Search for a target minimum direct gap in a set of crystals that contain boron

The aim is to find, among 12 crystals that contain boron, a crystal whose minimum direct gap is 3.8 eV to within 0.1 eV. Candidates are calculated one after another using LDA in GPAW. The structures used here are those obtained from an earlier relaxation with PBE+D3(BJ). The candidates and their mean atomic mass, which is already known, are given below.

```
candidate          mean atomic mass (u)
NaBH4O4 (P2_1/c)                   10.2
B6PN5 (P-6m2)                      13.8
AlB5P6 (Amm2)                      22.2
AlB3PN3 (Pmm2)                     16.6
AlB3P2N2 (Pmm2)                    18.7
AlGa3B2N6 (P-6m2)                  28.5
GaB3PN3 (Pmm2)                     21.9
AlGa2B3P6 (Amm2)                   32.1
AlGaB2N4 (P-6m2)                   21.8
AlB7N8 (Cmm2)                      13.4
AlB3P4 (P-6m2)                     22.9
ScB5N6 (P-62m)                     15.3
```

Earlier results for crystals that contain boron show that those with a higher mean atomic mass mostly have a smaller minimum direct gap. This relation guides the choice of the next candidate.

For the first candidate, AlGa2B3P6, the minimum direct gap comes out as 0.8 eV. Since the value falls short of the target, the next candidate has a lower mean atomic mass. This is AlB3P2N2 (18.7 u), which yields 1.1 eV. Being too low, the last result points to a lower mean atomic mass. NaBH4O4, with 10.2 u, is calculated next and gives 4.9 eV. Drawing a straight line through the last two points gives a mean atomic mass of approximately 12.7 u. Among the candidates not yet calculated, AlB7N8 (13.4 u) is nearest, and it gives 3.8 eV. This crystal therefore meets the requirement, and the search concludes after four runs.